I want to find the biaxial strain in the (0001) plane at which LaFeNi4 (P-6m2) has a volume per atom of 14.364 Å³, within 0.020 Å³. For this, I run PBEsol calculations in GPAW. The protocol allows runs at 0, +0.75, +1.5 and +2.25 % and at no other settings.

My first calculation is at 0 %, with a result of 13.967 Å³. So far the value is too low. It is known that stretching a crystal usually gives it more volume. I therefore choose +0.75 % as the next setting and obtain 14.098 Å³. Drawing a straight line through the last two runs puts the target at roughly +2.27 %. I take +2.25 %, the nearest available, and get 14.359 Å³. With this the target is met, and I close the search after three runs.

Below, the runs described in this protocol are given in the order in which I made them.

| strain (%) | volume per atom (Å³) |
|---|---|
| 0 | 13.967 |
| 0.75 | 14.098 |
| 2.25 | 14.359 |